**Locating the pressure at which GeBi2Te2S2 (I-4m2) attains a given density**

Using the unnamed code with r2SCAN, we determine the pressure at which the density of GeBi2Te2S2 (I-4m2) comes to 7.29 g/cm³, allowing a tolerance of 0.04 g/cm³. Runs are limited to 0, 2, 4, 6 and 8 GPa, and no intermediate settings are available.

The initial calculation at 0 GPa yields 6.43 g/cm³. Physically, pressure raises the density. As the value so far is too low, the next run was made with 2 GPa, which yields 6.68 g/cm³. A straight line through the last two runs reaches the target at about 6.9 GPa. The nearest available setting is 6 GPa, which gives 7.09 g/cm³. From the last two runs, a linear estimate puts the target at roughly 8.0 GPa. The run at 8 GPa, the nearest available setting, gives 7.27 g/cm³. The deviation from the target is now within the tolerance. In all, four runs were made.